# Picking one of the crystals of space group P-3m1 by its elastic constant C13

Among 10 crystals of space group P-3m1, which one reaches an elastic constant C13 of 147.6 GPa, within 6.0 GPa? We calculate the elastic constant C13 with SevenNet-0 in SevenNet, candidate by candidate.

Earlier calculations give the volume per atom of each candidate. The table lists these values.

```
candidate   volume per atom (Å³)
Zr3CN2                    12.602
HfTi2C3                   11.060
Na2FeCoO4                 10.903
Fe2Ni9Pt                  11.346
TaMoN2                    10.563
CoNiP2                    11.957
CuAuSn2                   21.290
Ba3Sc2HfO9                14.956
ZnPb2Te3                  31.218
CuIr                      13.493
```

We know something from earlier results. In crystals of space group P-3m1, the elastic constant C13 is mostly lower when the volume per atom is larger. The search uses this.

First candidate: Ba3Sc2HfO9, with an elastic constant C13 of 87.2 GPa. Too low. The next choice is TaMoN2, whose volume per atom is smaller, at 10.563 Å³. Its result is 201.4 GPa. Drawing a straight line through the last two results gives about 12.633 Å³ for the volume per atom. Of those left, Zr3CN2 (12.602 Å³) is nearest: 170.5 GPa. The linear estimate from the last two results is a volume per atom of about 14.113 Å³. Among the remaining candidates, CuIr is nearest, with 13.493 Å³. The result is 145.4 GPa. That crystal meets the target of 147.6 GPa. The search ends after four runs.